### A crystal with a set net spin moment per atom among films with (100) faces

Search over 10 films with (100) faces. Target net spin moment per atom: 2.1 μB within 0.1 μB. Each candidate is a separate r2SCAN calculation in the unnamed plane-wave code. Relaxation of the structures preceded these runs and used PBE. Earlier calculations give the density of states near the Fermi level for every candidate. These values are listed here.

```
candidate            crystal structure                     film  DOS within 0.2 eV of the Fermi level (states/eV per atom)
Mn4Al2BiSb(100)                      –  10 Å, Bi at the surface                                                        0.6
FeCo(100)                         Cmmm                    9.9 Å                                                        0.5
Mn2AlSb(100)                      P2_1                   14.8 Å                                                        0.6
AlFe6AsN2(100)                   I-42m                    7.8 Å                                                        0.6
NbMnGe4(100)                         –   8 Å, Ge at the surface                                                        0.6
Fe2CoNi(100)                      Imm2                    6.2 Å                                                        0.7
TiFeB2(100)                     Pmn2_1                    4.5 Å                                                        0.5
VTeO(100)                         Cmmm                   12.8 Å                                                        0.5
Fe2Co5(100)                          –   8 Å, Fe at the surface                                                        0.7
Co3PdIr3Si3Ge2(100)                  –  14 Å, Pd at the surface                                                        0.3
```

The search relies on earlier results for films with (100) faces. In these, the net spin moment per atom is mostly larger where the density of states near the Fermi level is higher. TiFeB2(100) is calculated first. It gives 0.4 μB. That is too low. Next comes a crystal with a higher density of states near the Fermi level: Fe2CoNi(100), at 0.7 states/eV per atom. It gives 2.1 μB. This is the crystal the search was for. The search ends.